Among 13 tin-doped crystals, we look for a change in volume per atom of 1.467 %, with a tolerance of 0.090 %. The change in volume per atom is calculated with PBEsol in the unnamed plane-wave code, one crystal after another. From earlier calculations, the candidates have the following distances to the site's neighbours.

```
candidate,crystal structure,defect,mean distance to neighbours (Å)
AlInSbP,R3m,"Sn-doped, cell of 28 atoms",2.676
Ga5AsP4,Cm,"Sn-doped, cell of 30 atoms",2.539
TiNbAl2Ru4,R-3m,"Sn-doped, cell of 32 atoms",2.688
In2SiGeO7,Cm,"Sn-doped, cell of 44 atoms",1.948
In4AsP3,Cm,"Sn-doped, cell of 32 atoms",2.601
In7Sb3As4,C2,"Sn-doped, cell of 28 atoms",2.778
Al4As3P,Amm2,"Sn-doped, cell of 64 atoms",2.591
TaGa2SbO8,Cmmm,"Sn-doped, cell of 48 atoms",2.056
Al2Ga2InAs5,R3m,"Sn-doped, cell of 40 atoms",2.613
Pb2SeS,P4/mmm,"Sn-doped, cell of 32 atoms",2.969
AlCu,C2/m,"Sn-doped, cell of 30 atoms",2.772
Nb2WSi3C6,P3m1,"Sn-doped, cell of 48 atoms",2.366
AlInSbAs,P3m1,"Sn-doped, cell of 36 atoms",2.734
```

Among tin-doped crystals, a larger distance to the site's neighbours has in earlier results mostly gone with a smaller change in volume per atom, and we use this to pick the next candidate.

Our first choice is Sn-doped TaGa2SbO8, with a result of 1.793 %. We need a lower value, so we choose Sn-doped Nb2WSi3C6 with its larger distance to the site's neighbours of 2.366 Å. It gives 4.003 %. With Sn-doped Nb2WSi3C6, we moved away from the target, which the rule of thumb did not predict. The distance to the site's neighbours alone does not decide the outcome. The search continues. We need a lower value, so we choose Sn-doped Pb2SeS with its larger distance to the site's neighbours of 2.969 Å. It gives -0.203 %. A straight line through the last two results puts the target at a distance to the site's neighbours of about 2.730 Å. Of the crystals left, Sn-doped AlInSbAs comes nearest, at 2.734 Å, and gives 0.555 %. A linear estimate from the last two results places the target near a distance to the site's neighbours of 2.451 Å. The closest remaining candidate is Sn-doped Ga5AsP4, with 2.539 Å. It gives 1.992 %. Linear estimation from the last two results points to a distance to the site's neighbours of about 2.610 Å. Next is Sn-doped Al2Ga2InAs5, closest at 2.613 Å, giving 1.389 %. This crystal meets the target of 1.467 %, so the search stops after six runs.